# A crystal of required maximum zone-centre phonon frequency without LO shift, sought among crystals that contain arsenic

Candidates are drawn from 14 crystals that contain arsenic, and for each in turn the maximum zone-centre phonon frequency without LO shift is calculated with PET-OMat-S in UPET 0.3.1. The aim is a value of 195.17 cm⁻¹, within 10.00 cm⁻¹.

Each candidate's mean atomic mass, known beforehand, is given in the table below.

| candidate | mean atomic mass (u) |
|---|---|
| BiAsSe4 (Cm) | 100.0 |
| AlGa2AsP2 (Imm2) | 50.5 |
| In4Sb2AsP (P1) | 101.1 |
| Li2Zn2AsP (R3m) | 41.8 |
| AlCo2Ag2As (P3m1) | 72.6 |
| In5BSbAs4P (Pm) | 86.4 |
| In2AsP (P3m1) | 83.9 |
| Zr2Co2SbAs (R3m) | 82.8 |
| Sb2As2Te4SeS (Imm2) | 101.5 |
| AlIn6Sb5As2 (R3m) | 105.3 |
| Ga3AlAs4 (P-43m) | 67.0 |
| AlGaAsP3 (P3m1) | 44.1 |
| VPb2AsO6 (P4/mmm) | 63.6 |
| Al2In2Sb3As (Imm2) | 90.5 |

Earlier results for crystals that contain arsenic show that those with a higher mean atomic mass mostly have a lower maximum zone-centre phonon frequency without LO shift. This guides the choice of candidate.

The first candidate is Li2Zn2AsP, with a maximum zone-centre phonon frequency without LO shift of 377.59 cm⁻¹. The value lies above the target, so Zr2Co2SbAs, whose mean atomic mass of 82.8 u is higher, is calculated next, giving 254.31 cm⁻¹. Drawing a straight line through the two latest results gives a mean atomic mass of roughly 102.5 u. Sb2As2Te4SeS, with 101.5 u, is nearest among those remaining and returns 189.19 cm⁻¹. This crystal meets the target within the tolerance and is the one sought, found after three runs.